At which biaxial strain in the (100) plane does the volume per atom of Hf2SiGeO8 (I-4) reach 10.52 Å³, within 0.03 Å³? Calculations with MACE-MPA-0 in MACE answer this. Runs are available only at -2, -1, 0, +1 and +2 %.

The run at 0 % comes first and gives 10.25 Å³. The value so far is too low. Since stretching a crystal usually gives it more volume, the next setting is +1 %, which gives 10.38 Å³. A straight line through the last two runs reaches the target near +2.1 %. The nearest available setting, +2 %, gives 10.51 Å³. That matches 10.52 Å³ within tolerance, so the search stops here, after three runs.